## Exercise: screening crystals of space group P1 by band gap

Among 13 crystals of space group P1, one with a band gap of 3.209 eV, within 0.100 eV, is to be found. Candidates are calculated one by one with PBE in CP2K. Before these calculations, the structures were relaxed with a different method, PBEsol. The following table gives the known mean atomic mass of each candidate.

| candidate | mean atomic mass (u) |
|---|---|
| Al3GaIn6B2Sb12 | 96.8 |
| La3Y3TaNbSe14 | 93.8 |
| Si10Ge5Sn | 47.7 |
| MnIrB2P2 | 55.1 |
| LiAg3C2O6 | 37.5 |
| La3Y3TaNbO14 | 53.7 |
| Al3InB2N6 | 25.1 |
| AuPtGe5Sn3 | 111.1 |
| Si8GeSn | 41.6 |
| HfSiGe4Sn2O16 | 41.3 |
| Sc2Al4GaInO12 | 28.7 |
| ZrNb2Si3O12 | 30.7 |
| Al3GaIn2N6 | 38.7 |

Among crystals of space group P1, a higher mean atomic mass mostly goes with a smaller band gap, according to earlier results. This helps us choose the next candidate.

1. Our first choice is AuPtGe5Sn3, which gives 0.000 eV.
2. This is too low, so we turn to a crystal with a lower mean atomic mass: Si10Ge5Sn, with 47.7 u. It gives 0.469 eV.
3. The result is below the target. The next candidate should have a lower mean atomic mass, so we take Al3InB2N6 (25.1 u) and obtain 3.254 eV.

That matches the target of 3.209 eV, and the search is complete.